To find the pressure that brings the volume per atom of Sr2MgWO6 (I4/m) to 11.975 Å³ (tolerance 0.070 Å³), we ran a series of PET-MAD-S 1.6 calculations in UPET. Within this study, runs can be made at 0, 5, 10 and 20 GPa and at no other setting.

The first run, at 0 GPa, gives 12.365 Å³. At this stage the result was too high. It is known that pressure lowers the volume per atom, so 10 GPa was chosen next, giving 11.605 Å³.

A straight line through the last two runs reaches the target at about 5.1 GPa. The nearest available setting, 5 GPa, gives 11.951 Å³. This lies within the tolerance, and the search for 11.975 Å³ ended after three runs.